This search covers 9 crystals of space group R3m that contain iodine. The target is a lattice parameter c of 22.6722 Å, within 0.2000 Å, and each candidate gets its own PET-OMat-S+D3(BJ) run in UPET.

For all candidates, the mean atomic mass is known in advance:

| candidate | mean atomic mass (u) |
|---|---|
| NiICl | 73.68 |
| Cd2PI | 95.67 |
| Cd2AsI | 106.66 |
| LuTlPI | 134.31 |
| Mg2PI | 51.62 |
| Rb2IBrO6 | 47.37 |
| InAgAsI | 106.13 |
| Rb2SI3Br3 | 91.49 |
| Mg2AsI | 62.61 |

Earlier results show a trend for crystals of space group R3m that contain iodine. A higher mean atomic mass usually comes with a larger lattice parameter c. We choose candidates with this in mind.

We calculate Mg2AsI first and get 21.7227 Å.

That falls short. A higher mean atomic mass should help, so we take Rb2SI3Br3 with 91.49 u. It yields 18.5927 Å.

This breaks the rule of thumb: Rb2SI3Br3 lands further from the target. The mean atomic mass is only a rough guide. The search goes on. Since the result is too low, the next candidate has a higher mean atomic mass: Cd2AsI, at 106.66 u, giving 22.5261 Å.

That is the crystal we were after. The search ends.